Reaching a set mean nearest-neighbour distance in Cu2TeSe (P-6m2) by changing the strain along [0001] under uniaxial stress

The question is at which strain along [0001] under uniaxial stress the mean nearest-neighbour distance of Cu2TeSe (P-6m2) reaches 2.5889 Å, within 0.0010 Å. We answer it with PBEsol calculations in the unnamed plane-wave code. The settings we can actually compute are -1.6, -0.8, 0, +0.8 and +1.6 %, and no others.

Starting from 0 %, we obtain 2.5856 Å. So far the result is too low. The physics helps here: stretching a crystal usually moves its atoms apart. Following that, we run +1.6 % and obtain 2.5959 Å.

From the last two runs, a straight line gives about +0.51 %. Closest available is +0.8 %, which gives 2.5910 Å. The two neighbouring settings 0 % and +0.8 % give results on either side of 2.5889 Å, and both are outside the tolerance. +0.8 % is the nearer of the two, with 2.5910 Å. If we connect the two results with a straight line, it meets 2.5889 Å at about +0.49 %.